## Share of Ca replaced by Mg as a control parameter for the Young's modulus of CaS (rock salt)

The question addressed here is the share of Ca replaced by Mg needed for the Young's modulus of CaS (rock salt) to reach 106.24 GPa within 1.00 GPa. It is answered by PBEsol calculations run in Quantum ESPRESSO 7.5. Calculations are available only at 0, 25, 50, 75 and 100 %.

The search starts at 100 %, where the result is 133.56 GPa. A value that is too high at the extreme setting of the range leaves only one direction open. The search continued with 75 % and obtained 120.56 GPa. A straight line through the last two runs reaches the target at about 47 %. The nearest available setting is 50 %, which gives 112.02 GPa. From a linear estimate through the last two points, the target lies at about 33 %. The next run therefore uses 25 % and gives 106.46 GPa. This lies within the tolerance, and the search ends after four runs.